## Pressure as a route to a target density in ScInN2 (P4/mmm)

Calculations with PBEsol in GPAW 26.7.0 serve to find the pressure that brings the density of ScInN2 (P4/mmm) to 6.629 g/cm³, to within 0.010 g/cm³. Calculations are available only at 0, 1.5, 3 and 4.5 GPa, so the answer must be chosen from these settings.

In the first run, at 0 GPa, the value obtained is 6.560 g/cm³. Because pressure raises the density, a value that is too low calls for a move to 1.5 GPa. That setting gives 6.609 g/cm³.

As the previous step helped but did not suffice, the setting is moved on to 4.5 GPa. The result is 6.705 g/cm³. The target lies between the results at 1.5 GPa and 4.5 GPa, so the next run is at 3 GPa, between them. It gives 6.657 g/cm³. No available setting meets the target. The results for 1.5 GPa and 3 GPa, which are neighbouring settings, bracket 6.629 g/cm³, but neither lies within the tolerance. The closer is 1.5 GPa, with 6.609 g/cm³, and a straight line between the two results reaches 6.629 g/cm³ at about 2.1 GPa.

A complete list of the runs, in the order they were made, appears in the table below.

| pressure (GPa) | density (g/cm³) |
|---|---|
| 0 | 6.560 |
| 1.5 | 6.609 |
| 4.5 | 6.705 |
| 3 | 6.657 |